## Finding the right biaxial strain in the (0001) plane for a target minimum optical phonon frequency of MgI2 (CdI2 type)

The question here: at what biaxial strain in the (0001) plane does the minimum optical phonon frequency of MgI2 (CdI2 type) reach 45 cm⁻¹, within 1 cm⁻¹? We answer it with CHGNet 0.3.0+D3(BJ) calculations in the chgnet package. In this set of calculations, runs are possible at -1.2, 0, +1.2 and +2.4 % and nowhere in between.

At 0 %, the first result is 55 cm⁻¹.

This lies above the target. To see which way the value moves, we run at +1.2 % as well and get 45 cm⁻¹.

This is within the tolerance, and no further runs are needed.